## Thickness of a film with (0001) faces needed for a chosen minimum direct gap in AlGaO3 (R-3)

This entry tracks a search for the thickness of a film with (0001) faces that brings the minimum direct gap of AlGaO3 (R-3) to 3.541 eV, within 0.010 eV, using PBEsol calculations in GPAW 26.7.0. Be aware that the structures were not relaxed with the same method. The relaxation was done earlier with PBE. Calculations are available only at the following settings: 4.5, 8.9, 13.4 and 17.9 Å.

Starting from 17.9 Å, the first result is 3.565 eV.

The first run sat at one end of the available settings and its value came out too high. That leaves only the settings on one side, so the next run uses 13.4 Å, which gives 3.534 eV. The search is finished: the result lies within the tolerance, reached in two runs.